Among 10 crystals that contain aluminium, which one has a band gap of 3.3 eV, within 0.1 eV? To answer this, we calculate the band gap with WC in GPAW, one candidate after another. The crystal structures had been relaxed beforehand with HSE06.

We already know the mean atomic mass of all candidates. It is listed below.

```
candidate   structure  mean atomic mass (u)
AlCuTe2         P-4m2                    86
Ba2AlGa3O8         P3                    46
InAlN2           P3m1                    42
BaAl2O4        P6_322                    36
Al2CuAuSe4        I-4                    79
AlCuTe2          Ama2                    86
BaAlGaO4         P6_3                    43
Al2GaBiO6          R3                    43
AlInP2          I-42d                    51
Al2BAs3          Imm2                    48
```

Earlier results suggest a rule that holds for crystals that contain aluminium. Where the mean atomic mass is higher, the band gap is mostly smaller. We follow this rule in choosing candidates. The search starts with BaAlGaO4, which gives 3.6 eV. Too high. We move to a higher mean atomic mass and select Al2BAs3, with 48 u. There the value is 0.6 eV. Too low. We move to a lower mean atomic mass and select Ba2AlGa3O8, with 46 u. There the value is 3.3 eV. The search is complete after three runs. This is the crystal sought.